## Searching crystals of space group Pm that contain germanium for a target transverse speed of sound

The aim was to find, among 12 crystals of space group Pm that contain germanium, a crystal whose transverse speed of sound equals 3.15 km/s to within 0.03 km/s. Each candidate was calculated in turn using MACE-MPA-0 in MACE. Prior calculations have established the volume per atom of all the candidates, and we summarise them as follows.

```json
[
  {"candidate": "Co3NiSiGe", "volume per atom (Å³)": 11.14},
  {"candidate": "TiNi3Si3Ge", "volume per atom (Å³)": 13.35},
  {"candidate": "Pd2PtRuGe4", "volume per atom (Å³)": 16.21},
  {"candidate": "Zr3HfSi3Ge", "volume per atom (Å³)": 17.76},
  {"candidate": "Ni2PdPtSi3Ge", "volume per atom (Å³)": 13.89},
  {"candidate": "Co2Pt2Si3Ge", "volume per atom (Å³)": 13.85},
  {"candidate": "Ni2Pd2SiGe3", "volume per atom (Å³)": 14.62},
  {"candidate": "GeSn2N4", "volume per atom (Å³)": 15.61},
  {"candidate": "Ni2PdPtSi2Ge2", "volume per atom (Å³)": 14.35},
  {"candidate": "Ni3IrSiGe3", "volume per atom (Å³)": 13.92},
  {"candidate": "Ni3IrSi2Ge2", "volume per atom (Å³)": 13.54},
  {"candidate": "SiGePb2O8", "volume per atom (Å³)": 11.66}
]
```

Among crystals of space group Pm that contain germanium, earlier results show that a larger volume per atom generally goes with a lower transverse speed of sound. This trend guided the choice of candidates. GeSn2N4 was calculated first, with a transverse speed of sound of 2.54 km/s. To raise the value, a candidate with a smaller volume per atom was selected. TiNi3Si3Ge, with 13.35 Å³, gave 2.87 km/s. A straight line through the last two results places the target at a volume per atom of about 11.43 Å³. Of the remaining candidates, SiGePb2O8 (11.66 Å³) comes closest, and it gave 3.13 km/s. As the value lies within the tolerance, this is the crystal sought, found after three runs.